Using PBE in Quantum ESPRESSO, we look for the biaxial strain in the (010) plane at which Ba2ZnBi2 (Ibam) has a volume per atom of 39.807 Å³, give or take 0.200 Å³. Runs are limited to -3, -1.5, 0, +1.5 and +3 %, and no other setting can be chosen.

A first run at 0 % yields 38.552 Å³. The next run uses +1.5 %. It was chosen because the value so far is too low and because stretching a crystal usually gives it more volume. The result is 39.468 Å³. We moved in the right direction but are not there yet. Going further, to +3 %, gives 40.418 Å³. Since +1.5 % and +3 % are neighbours and their results enclose 39.807 Å³ without either being within the tolerance, no available setting satisfies the criterion. The closest result, 39.468 Å³, comes from +1.5 %. A straight line drawn between the two results meets the target at about +2.0 %.